## Finding a target density among crystals of two elements

Calculations with LDA in VASP 6.6.1 are used to identify which of 14 crystals of two elements reaches a density of 9.65 g/cm³, within 0.50 g/cm³, by taking the candidates one at a time.

Below, the candidates are listed together with their mean atomic mass, which is already known.

```
candidate           mean atomic mass (u)
PtMo (Pmma)                        145.5
Ti3Hg (Cu3Au type)                  86.0
ZnAu (R-3m)                        131.2
KH (rock salt)                      20.1
Cu3Pd (I4/mmm)                      74.3
Fe3Ge2 (P-6m2)                      62.6
TaSe2 (Pa-3)                       113.0
CoS (NiAs type)                     45.5
BeAl (CsCl type)                    18.0
Si3Sb4 (P6_3/m)                     81.6
ZnGa (P4/mmm)                       67.6
VN (rock salt)                      32.5
NaF (rock salt)                     21.0
CsBa2 (P6_3/mmc)                   135.9
```

Among crystals of two elements, a higher mean atomic mass has mostly gone together with a higher density in earlier results, and the search uses this to decide which candidate to try.

We start with PtMo, for which the calculation gives 16.44 g/cm³.

That result is too high, so a crystal with a lower mean atomic mass comes next: Cu3Pd, whose mean atomic mass is 74.3 u. It gives 10.41 g/cm³.

From the last two points, a straight line reaches the target at a mean atomic mass of about 65.3 u. We therefore calculate ZnGa, whose mean atomic mass of 67.6 u is closest, and obtain 7.15 g/cm³.

The results gathered so far, read alongside the rule that steered the search, point to a mean atomic mass somewhere between 67.6 u and 74.3 u for the crystal we are looking for. None of the remaining candidates lies in that range, so the search stops here. Of all the crystals computed, Cu3Pd came nearest, at 10.41 g/cm³.